The aim is to find the pressure at which Ge3Sn5O8 (Cm) has an effective hole mass of 1.794 mₑ, within 0.008 mₑ. Each run is a rev-vdW-DF2 calculation in VASP. The available settings are 0, 0.5, 1 and 1.5 GPa, and runs at any other setting are not possible.

Run 1, at 0 GPa: 1.681 mₑ.

The value from the first run, taken at a range limit, is under the target. The search continues on the one open side with 1 GPa, which gives 1.789 mₑ.

This is within the tolerance, and the search ends after two runs.